In this part we want to find the share of Al replaced by Zn at which the density of states near the Fermi level of TaNbAl6 (P4/mmm) reaches 0.172 states/eV per atom, within 0.007 states/eV per atom. To answer this we ran calculations with PBE in SIESTA. The calculations could be done at 0, 4.17, 8.33 and 16.67 % only.

The first run, at 8.33 %, gives 0.226 states/eV per atom. Since this is too high and we do not yet know which way the value changes, we also ran 16.67 %, which gives 0.302 states/eV per atom. Drawing a straight line through the last two results puts the target near 2.4 %, so we ran the closest available setting, 4.17 %, and got 0.193 states/eV per atom. The linear estimate from the last two runs is about 1.8 %. We used 0 %, the nearest available setting, which gives 0.171 states/eV per atom. That is within the tolerance, so the search stops here.